For HgS (zinc blende), the pressure is sought that gives an elastic constant C12 of 65 GPa to within 1 GPa. Each setting is evaluated with PBEsol in VASP 6.6.1. Calculations are available only at 0, 1, 2 and 3 GPa, so the question can be answered only for these settings.

The first run, at 1 GPa, gives 60 GPa. A second run at 3 GPa serves to find the direction, as the first value is too low. This run yields 70 GPa.

A linear estimate based on the last two results gives about 2.0 GPa. At 2 GPa, the nearest available setting, the value is 65 GPa. The result is close enough to the target value of 65 GPa, so the search ends after three runs.